The question addressed is which of 9 films that contain antimony has an ionisation energy of 5.29 eV, within 0.01 eV. The ionisation energy is calculated one candidate at a time with LDA in CP2K. Prior to these calculations, all structures were relaxed with PBEsol. The following table lists the band gap of the candidates, taken from earlier calculations.

| candidate | crystal structure | film | band gap (eV) |
|---|---|---|---|
| AlInSbAs(11-20) | P3m1 | 6.5 Å | 0.68 |
| PbSbAsO6(11-20) | P312 | 7.7 Å | 2.35 |
| Al2GaBSb2As2(010) | Cm | 10.0 Å | 0.68 |
| Tl2BiSbSe4(010) | C2/m | 4.2 Å | 1.43 |
| GaSb(10-10) | wurtzite | 3.7 Å | 1.18 |
| Al3In2Sb5(11-20) | R3m | 8.9 Å | 0.75 |
| Al4InSb5(11-20) | R3m | 8.8 Å | 0.72 |
| AlGa2SbAs2(100) | Pmn2_1 | 4.1 Å | 1.43 |
| Ga5SbAs2P2(010) | Cm | 4.0 Å | 1.50 |

In choosing candidates, use is made of earlier results for films that contain antimony, in which a higher ionisation energy was mostly found where the band gap was larger. A first calculation was made for AlInSbAs(11-20), giving 5.21 eV. Since the result was too low, Al3In2Sb5(11-20) was chosen next for its larger band gap of 0.75 eV. A value of 4.94 eV was obtained. Contrary to the rule of thumb, Al3In2Sb5(11-20) gave a value further from the target, which shows that the band gap does not decide the matter alone. The search was then continued. To bring the result up, a candidate with a larger band gap is needed. The next calculation is for GaSb(10-10), with a band gap of 1.18 eV, and gives 5.09 eV. To bring the result up, a candidate with a larger band gap is needed. The next calculation is for AlGa2SbAs2(100), with a band gap of 1.43 eV, and gives 5.29 eV. This is the crystal that was looked for, and no further candidates are examined. In total, four runs were required.